The task: find among 11 crystals that contain lanthanum one whose density of states near the Fermi level is 0.319 states/eV per atom, within 0.030 states/eV per atom. I worked through the candidates one at a time with WC in GPAW. I started from earlier calculations, which provide the mean nearest-neighbour distance of every candidate, as listed below.

| candidate | mean nearest-neighbour distance (Å) |
|---|---|
| LaCu2 (P6/mmm) | 2.686 |
| LaZn (CsCl type) | 3.197 |
| LaRu2Ge2 (I4/mmm) | 2.609 |
| LaRhPb3 (I4mm) | 2.800 |
| LaTe (rock salt) | 3.198 |
| LaRhGe3 (I4mm) | 2.576 |
| LaMg (CsCl type) | 3.386 |
| LaB6 (Pm-3m) | 1.848 |
| Li3La (Fm-3m) | 3.219 |
| LaH2 (fluorite) | 2.423 |
| LaRh2Ge2 (I4/mmm) | 2.616 |

Earlier results offer a useful hint for crystals that contain lanthanum. Those with a larger mean nearest-neighbour distance mostly also have a higher density of states near the Fermi level, so I chose with that in mind.

The search opens with LaCu2, whose density of states near the Fermi level turns out to be 0.621 states/eV per atom. That is too high, so next comes a crystal with a smaller mean nearest-neighbour distance: LaH2, with 2.423 Å. It gives 0.316 states/eV per atom. With this, the search is over: this crystal is the one I was after.